We searched 15 crystals that contain sulfur for a maximum zone-centre phonon frequency without LO shift of 214 cm⁻¹ (tolerance 10 cm⁻¹), calculating one candidate after another with PBE in CP2K. Previous calculations provide the mean nearest-neighbour distance for every candidate, listed below.

| candidate | mean nearest-neighbour distance (Å) |
|---|---|
| ZnHg2SeS2 (P3m1) | 2.5253 |
| HfTiS4 (I4_1/amd) | 2.2903 |
| AgSbS2 (R3m) | 2.5968 |
| GeSb2S4 (I-4m2) | 2.7247 |
| Zn2TeS (P-4m2) | 2.4803 |
| CaGeCS (Pmm2) | 2.2163 |
| BaHfS3 (P3m1) | 2.6781 |
| Cd2HgSeS2 (P3m1) | 2.6035 |
| Ge3Se2S (P-3m1) | 2.7807 |
| CaTiSO2 (P4/mmm) | 2.2158 |
| Hg5Se3S2 (I-4m2) | 2.6539 |
| Ti2InS4I (P4/mmm) | 2.4940 |
| CdPbSeS (R3m) | 2.8717 |
| CuAgGeS3 (Cm) | 2.3151 |
| Ga2S3 (R-3c) | 2.4270 |

Earlier results for crystals that contain sulfur suggest that the maximum zone-centre phonon frequency without LO shift is mostly lower where the mean nearest-neighbour distance is larger, and the search uses this as a guide.

The search starts with Ga2S3, giving 346 cm⁻¹. Too high. A larger mean nearest-neighbour distance should help, so BaHfS3 (2.6781 Å) comes next, giving 359 cm⁻¹. For BaHfS3 the value went the wrong way despite the rule of thumb, which shows that the mean nearest-neighbour distance does not decide everything. We carried on. Since the result is too high, I chose a crystal with a larger mean nearest-neighbour distance next, namely CdPbSeS (2.8717 Å), and it gives 194 cm⁻¹. The last two results, taken on a straight line, point to a mean nearest-neighbour distance near 2.8482 Å. Next is Ge3Se2S, closest at 2.7807 Å. It gives 218 cm⁻¹. This meets the target of 214 cm⁻¹, so it is the crystal in question.